Setting the volume per atom of WO3 (ReO3 type) by varying the strain along [110] under uniaxial stress

Which strain along [110] under uniaxial stress gives WO3 (ReO3 type) a volume per atom of 13.905 Å³, within 0.010 Å³? We address this with PBE calculations in GPAW. Calculations are available only at -3, -2, -1 and 0 %.

Our first run uses 0 % and returns 14.017 Å³.
The current result is too high. It is known that stretching a crystal usually gives it more volume. This points to -2 %, which yields 13.923 Å³.
The previous step helped but did not reach the target. We extend to -3 %, which gives 13.874 Å³.
No available setting meets the target. The neighbouring settings -3 % and -2 % bracket 13.905 Å³, but both miss the tolerance. -2 % comes closest and gives 13.923 Å³. A straight line between the two results crosses the target near -2.4 %.